## Search for a target maximum zone-centre phonon frequency without LO shift among crystals that contain silicon

Out of 12 crystals that contain silicon, the search looks for one with a maximum zone-centre phonon frequency without LO shift of 432 cm⁻¹ ± 8 cm⁻¹. Each candidate is calculated in turn with r2SCAN in VASP. The mean nearest-neighbour distance of each candidate is known from earlier calculations and is listed below.

```
candidate     structure  mean nearest-neighbour distance (Å)
NbSi               Cmmm                                 2.59
WSi2             P4/mmm                                 2.42
CeCu2Si2         I4/mmm                                 2.52
BaSi2         CdI2 type                                 2.73
CoMoSi     half-Heusler                                 2.39
Ca2Si              Pnma                                 3.03
ZrSi               Cmcm                                 2.59
Si5Ge              P2/m                                 2.36
Si3Pb              Fmm2                                 2.43
CdSiAsP      I2_12_12_1                                 2.37
HfSi2SnO8          Cmmm                                 1.84
RuSi              P2_13                                 2.38
```

Among crystals that contain silicon, a larger mean nearest-neighbour distance has mostly gone with a lower maximum zone-centre phonon frequency without LO shift in earlier results, and the search uses this as a guide.

The first calculation, for HfSi2SnO8, yields 876 cm⁻¹.

The value is above the target. Next comes a crystal with a larger mean nearest-neighbour distance: BaSi2, at 2.73 Å. Its result is 403 cm⁻¹.

This result is too low. A crystal with a smaller mean nearest-neighbour distance is therefore next. This is NbSi, with a mean nearest-neighbour distance of 2.59 Å. It gives 410 cm⁻¹.

Since the result is below target, CeCu2Si2 is chosen for its smaller mean nearest-neighbour distance of 2.52 Å. It gives 430 cm⁻¹.

The result is close enough to 432 cm⁻¹, so this is the crystal that was looked for. The search took four runs.